I looked for a crystal among 13 crystals of the CsCl type with a minimum direct gap of 3.5 eV, within 0.1 eV, calculating the minimum direct gap for one candidate at a time with PBE in GPAW. The table below gives the known mean atomic mass for every candidate.

| candidate | mean atomic mass (u) |
|---|---|
| CsCl | 84.18 |
| KBr | 59.50 |
| RbF | 52.23 |
| TlBr | 142.14 |
| NaI | 74.95 |
| RbAu | 141.22 |
| NaBr | 51.45 |
| InI | 120.86 |
| BaS | 84.70 |
| CsH | 66.96 |
| LiCl | 21.20 |
| TlI | 165.64 |
| CsAu | 164.94 |

Among crystals of the CsCl type, a higher mean atomic mass has mostly gone with a smaller minimum direct gap in earlier results, and I chose candidates accordingly.

Starting with BaS, I obtain 1.6 eV. Because this is too low, I picked LiCl next, with a lower mean atomic mass (21.20 u). The calculation yields 5.2 eV. Drawing a straight line through the two most recent results gives a mean atomic mass of roughly 51.19 u. I therefore calculated NaBr (51.45 u), the nearest candidate left, and obtained 3.5 eV. With this result, the crystal meets the target value 3.5 eV, and no further candidates were needed.